Using PBE in GPAW, I searched for the biaxial strain in its plane at which PtSn2Se5S (single layer) has a minimum direct gap of 1.331 eV, to within 0.010 eV. Before these calculations I relaxed the structures with PBEsol. The available runs cover 0, +1.5, +3 and +4.5 % and nothing in between.

Starting at 0 %, I obtain 1.294 eV.

My first run used a setting at one end of the available range, and the value came out too low. That left only the settings on one side. I ran +1.5 % next, and it gave 1.359 eV. The search ends without a match. The target, 1.331 eV, falls between the results for the neighbouring settings 0 % and +1.5 %, and neither of them is close enough. I list +1.5 % as the nearest, with 1.359 eV. Interpolating linearly between the two, I would expect the target at about +0.9 %.